Determination of the biaxial strain in the (100) plane at which LiAgBrCl (P4/mmm) reaches a specified band gap

The question addressed here is what biaxial strain in the (100) plane gives LiAgBrCl (P4/mmm) a band gap of 3.18 eV, within 0.01 eV. It is answered by a sequence of PBE0@PBE calculations in GPAW. All structures used here were previously relaxed with PBE. Calculations are available only at the following settings: -2.4, -1.2, 0, +1.2 and +2.4 %.

The search begins at 0 %, where the result is 3.29 eV.

As the result exceeds the target and the direction of change is not yet known, a further run follows at -1.2 %, giving 3.18 eV. With this result inside the tolerance, the search is complete after two runs.